At what share of Te replaced by S does the lattice parameter a of Ga2Tl2Te3Se (Pma2) come to 6.65 Å, within 0.02 Å? Calculations with PET-OMAD-S in UPET will settle this. The calculations are limited to a fixed set of settings, namely 0, 33.3, 66.7, 83.3 and 100 %, and no values in between are available.

At 66.7 %, the starting point, the result is 6.35 Å.

The value is below the target. With a single point the direction is not yet known, so a second run follows at 100 %. It gives 6.23 Å.

The last step went the wrong way, so we try 33.3 %, on the other side. This gives 6.52 Å.

The straight line through the two most recent results crosses the target close to 3 %. So we run at 0 %, the nearest setting, and get 6.66 Å.

This result is within the tolerance, so the search is finished.